I looked for the biaxial strain in the (0001) plane at which Si2Ge (P-3m1) has a volume per atom of 21.911 Å³, allowing 0.080 Å³ either way, and used MACE-MPA-0 in MACE for every run. Runs can be done at 0, +1.2, +2.4 and +3.6 % and at no other setting.

The search began at +3.6 %, with a result of 22.470 Å³. The value so far is too high. Since stretching a crystal usually gives it more volume, I moved to +1.2 %, which gave 21.691 Å³. Following a straight line through the last two runs leads to about +1.9 %. The nearest available setting, +2.4 %, gave 22.078 Å³. No setting met the tolerance. The target of 21.911 Å³ lies between the results for +1.2 % and +2.4 %, which are neighbouring settings, but neither result is close enough. The closer of the two is +2.4 %, at 22.078 Å³. A straight line between the two results reaches the target at about +1.9 %.